Using SIESTA 5.4.2 with PBE, runs at several values of the biaxial strain in the (0001) plane are made until the band gap of Sc3GaN4 (R-3m) is within 0.01 eV of 0.31 eV. Runs are available only at the following settings: -3.6, -2.4, -1.2 and 0 %.

At 0 %, the starting point, the result is 0.55 eV. Since the first value, taken at one end of the available settings, was too high, the remaining candidates all lie on a single side. Next comes -1.2 %, and it gives 0.54 eV. That moved in the right direction, though not far enough. The next run, at -2.4 %, gives 0.43 eV. The last two runs, joined by a straight line, give an estimate of about -3.7 %. The next run therefore goes to -3.6 %, the nearest available setting, giving 0.31 eV. That falls within the tolerance, which completes the search in four runs.

Here is the full list of runs, kept in the order in which they were made.

```
strain (%)  band gap (eV)
0                    0.55
-1.2                 0.54
-2.4                 0.43
-3.6                 0.31
```